This entry determines the biaxial strain in the (001) plane at which the density of Zr2Rh (I4/mcm) reaches 7.908 g/cm³, within 0.005 g/cm³, using PET-OMat-S calculations in UPET. Of all possible settings, only -2.25, -1.5, -0.75 and 0 % are covered by calculations.

The search begins at 0 %, with a result of 7.850 g/cm³. At this point the value is too low. From physics, stretching a crystal usually lowers its density, so −0.75 % comes next, with a result of 7.909 g/cm³.

That result meets the target of 7.908 g/cm³ within the tolerance, so no further runs are needed. By interpolation, the setting for exactly 7.908 g/cm³ is about −0.737 %.